Using LDA in CP2K 2026.2, we looked for the pressure at which the volume per atom of GaBP2 (P3m1) comes to 14.902 Å³, allowing a deviation of 0.040 Å³. The available runs are restricted to 0, 1.5, 3 and 6 GPa, and intermediate settings were not computed.

At 0 GPa, the starting point, the result is 15.297 Å³. The value so far is too high, and since pressure lowers the volume per atom, the next run moved to 1.5 GPa, which gave 15.105 Å³. A linear estimate from the last two runs points to about 3.1 GPa. We used 3 GPa, as near to this as possible, and found 14.924 Å³. With this the target of 14.902 Å³ is met within the tolerance, and the search is complete.